The share of Zn replaced by Cd is sought at which HgZnTe2 (Cm) has a band gap of 0.67 eV, with a tolerance of 0.01 eV. Calculations with HSEsol in VASP 6.6.1 decide the question. Crystal structures were relaxed beforehand with r2SCAN. Calculations are available only at the following settings: 0, 33.3, 66.7 and 100 %.

Run 1: at 100 %, result 0.55 eV.

With 66.7 %, the next run gives 0.63 eV. This setting was chosen because the first run, made at the outermost available setting, gave a value below the target, which leaves settings on one side only.

Right direction, insufficient step. Next run at 33.3 %: 0.67 eV.

This meets the target: at 33.3 % the value is 0.67 eV.